Finding a crystal with a chosen change in volume per atom among point defects in crystals that contain carbon

Using HSEsol in the unnamed plane-wave code, we calculate the change in volume per atom of 11 point defects in crystals that contain carbon one after the other until one of them comes within 0.100 % of 0.534 %. The candidates and their distance to the site's neighbours, as known from earlier calculations, are these:

\begin{tabular}{lrrr}
\hline
candidate & crystal structure & defect & mean distance to neighbours (Å) \\
\hline
Zr5C3N2 & R-3m & Nb-doped, cell of 30 atoms & 2.2559 \\
ZrHf2C2 & R-3m & N-doped, cell of 35 atoms & 2.2821 \\
Sc4C3 & I-43d & In-doped, cell of 28 atoms & 2.2633 \\
Ti2AlC & P6\_3/mmc & 25\% Sn & 2.9833 \\
Nb2AlMo2C3 & P6\_3/mmc & 6.25\% W & 2.0604 \\
SiC & R3m & 3.12\% Se & 2.2974 \\
NbWSi2C4 & P3m1 & B-doped, cell of 32 atoms & 2.0851 \\
Ta2GaC & P6\_3/mmc & V-doped, cell of 32 atoms & 2.0494 \\
CuBC4N4 & P-43m & Al-doped, cell of 40 atoms & 1.8264 \\
Ga2Mo2C & P6\_3/mmc & 6.25\% V & 1.9984 \\
TiC & rock salt & Nb-doped, cell of 54 atoms & 2.1643 \\
\hline
\end{tabular}

In point defects in crystals that contain carbon, as earlier results show, the change in volume per atom is mostly larger when the distance to the site's neighbours is larger. This served as our guide in the search.

The first candidate is Nb2AlMo2C3 with 6.25% W, and its change in volume per atom comes out as 0.006 %.

The last result falls short, so we go to Nb-doped TiC, where the distance to the site's neighbours is larger (2.1643 Å). The calculation gives 0.455 %.

That matches the target of 0.534 %, and the search stops after two runs.